# Adjusting share of Ir replaced by Ag to reach a target lattice parameter a in Ir (fcc)

At which share of Ir replaced by Ag does Ir (fcc) have a lattice parameter a of 3.9052 Å, to within 0.0100 Å? Calculations with PET-OMat-S in UPET 0.3.1 are used to answer this. At present, the calculations can be carried out at 0, 25, 75 and 100 % only.

At 100 %, the first result is 4.1494 Å.

Starting from an end setting gave a result that is too high. The search therefore proceeds in the one direction left open, to 75 %, where the result is 4.0603 Å.

Following a linear estimate from the last two results, the target lies near 31 %, so the next run is at 25 %. It gives 3.9289 Å.

Not far enough yet. Continuing in the same direction to 0 % gives 3.8722 Å.

At this point the search stops with no setting inside the tolerance. For the neighbours 0 % and 25 % the results enclose 3.9052 Å, and the nearer one is 25 %, with 3.9289 Å. Drawing a straight line between the two results gives about 15 % for the target.